The task was to find the strain along [11-20] under uniaxial stress that brought the density of Mo2Te3Se (P3m1) to 7.51 g/cm³, within 0.01 g/cm³. Each run was a PET-MAD-S 1.6+D3(BJ) calculation done in UPET. We could only run calculations at -1, 0, +1 and +2 %, so we limited the search to these settings.

We started at +2 % and got 7.38 g/cm³.

At this point the value was too low. We knew that stretching a crystal usually lowers its density, so we chose 0 % as the next setting, on the side that this pointed to. It gave 7.47 g/cm³.

The last two runs defined a straight line, which met the target at about -0.9 %. We chose -1 % as the nearest setting, and it gave 7.51 g/cm³.

That was close enough, and the search ended here.